The target is a minimum direct gap of 1.51 eV, within 0.04 eV. The candidates are 11 crystals that contain selenium. One candidate at a time is calculated with PBE in SIESTA 5.4.2. The structures used here come from an earlier relaxation with PBEsol.

The mean atomic mass of each candidate is already known. The table lists it.

| candidate | mean atomic mass (u) |
|---|---|
| Zr3HfSe8 (P-43m) | 90.3 |
| Pb3TeSe2 (P2_1/m) | 151.2 |
| KSc2AgSe4 (P2/m) | 69.1 |
| HgPb3Te3Se (Amm2) | 160.5 |
| CaIn2Se4 (Aem2) | 83.7 |
| MgSc4CdSe8 (F-43m) | 67.7 |
| MgCdCu4Si2Se8 (Pm) | 67.4 |
| ZrHf3Se8 (I-42m) | 104.9 |
| Ca4Sb2Se (P-6m2) | 69.0 |
| GaAgSe2 (I-42d) | 83.9 |
| Zn2SeS (Cm) | 60.4 |

Earlier results for crystals that contain selenium show a trend. Those with a higher mean atomic mass mostly have a smaller minimum direct gap. This guides the choice of candidate.

The first candidate is ZrHf3Se8. Its minimum direct gap comes out as 0.75 eV.

The target is higher. Hence Zn2SeS is tried, whose mean atomic mass is lower at 60.4 u. Its value is 1.96 eV.

If the last two results are joined by a straight line, the target corresponds to a mean atomic mass of roughly 76.9 u. Among those not yet calculated, CaIn2Se4 (83.7 u) is nearest, and the result is 1.53 eV.

With this result the search is complete after three runs. This crystal is the answer.